Using Stillinger-Weber in LAMMPS, the strain along [100] under uniaxial stress is varied until the volume per atom of ZnCd2SeS2 (Imm2) lies within 0.020 Å³ of 24.242 Å³. Runs are possible at 0, +1, +2 and +3 % only, so the answer has to be one of these settings.

With the setting at 0 %, the first result is 24.119 Å³.

It is known that stretching a crystal usually gives it more volume. With the current value too low, this points to +1 %, and the result there is 24.241 Å³.

This is within the tolerance, and the search ends after two runs.